## Reaching a target minimum optical phonon frequency in Sc2InN3 (Immm) by adjusting the strain along [100] under uniaxial stress

At what strain along [100] under uniaxial stress does the minimum optical phonon frequency of Sc2InN3 (Immm) come to 129 cm⁻¹, within 1 cm⁻¹? Calculations with PBE in the unnamed plane-wave code answer this. The available settings are limited to -3.6, -2.4, -1.2 and 0 %.

At -3.6 %, the first calculation yields 139 cm⁻¹. The value from the first run, made at one end of the range of settings, is too high. The remaining candidates all lie on one side of it. Taking -1.2 % next, we get 133 cm⁻¹.

A straight line through the last two runs reaches the target at about +0.4 %. The nearest setting available is 0 %, which gives 129 cm⁻¹. The result is close enough to the target, so we are done after three runs.